Among 15 crystals that contain boron, we look for one with a mean nearest-neighbour distance of 2.0790 Å within 0.0300 Å, calculating candidates one at a time with PBE in VASP. The mean atomic mass of each candidate is already known:

| candidate | mean atomic mass (u) |
|---|---|
| Al2InBP4 (Pm) | 38 |
| Sc3InBN5 (R3m) | 33 |
| HfTiB4 (Immm) | 45 |
| InBO3 (R-3c) | 35 |
| BPO4 (P3_121) | 18 |
| GaInBAs3 (P3m1) | 70 |
| Ga3BP4 (R3m) | 43 |
| Ga2B2Sb3P (Fmm2) | 70 |
| GaBP2 (I2_12_12_1) | 36 |
| In2B (Pnnm) | 80 |
| MoB (Cmcm) | 53 |
| Y2Al3BN6 (P3m1) | 29 |
| Al3B2As3P2 (R3m) | 39 |
| B6Sb (R-3m) | 27 |
| B5Sb3As8 (Pm) | 64 |

Earlier results for crystals that contain boron show that those with a higher mean atomic mass mostly have a larger mean nearest-neighbour distance, which guides the choice.

We start with B6Sb, whose mean nearest-neighbour distance comes out as 1.8181 Å. This is too low, so a crystal with a higher mean atomic mass follows: HfTiB4 (45 u), which gives 2.0044 Å. A straight line through the last two results puts the target at a mean atomic mass of about 52 u. Of those left, MoB (53 u) comes nearest and gives 2.0867 Å. The search therefore ends here, with this crystal as the one sought.